At which share of I replaced by Br does the mean nearest-neighbour distance of ThPbI6 (P-31c) reach 2.8839 Å, within 0.0050 Å? Calculations with r2SCAN in the unnamed plane-wave code answer this. Calculations can be run at 0, 16.7, 66.7, 91.7 and 100 % only.

At 100 % the result is 2.8736 Å. Run one, at the limit of the range, gave too low a value, which leaves the settings on one side. Of these, 66.7 % is next and yields 2.9307 Å.

By a straight line through the last two runs, the target lies near 94.0 %. At 91.7 %, the nearest available setting, the result is 2.8854 Å. The result is within the tolerance, and the search stops.

All runs described above are listed below in the order in which they were made.

| share replaced (%) | mean nearest-neighbour distance (Å) |
|---|---|
| 100 | 2.8736 |
| 66.7 | 2.9307 |
| 91.7 | 2.8854 |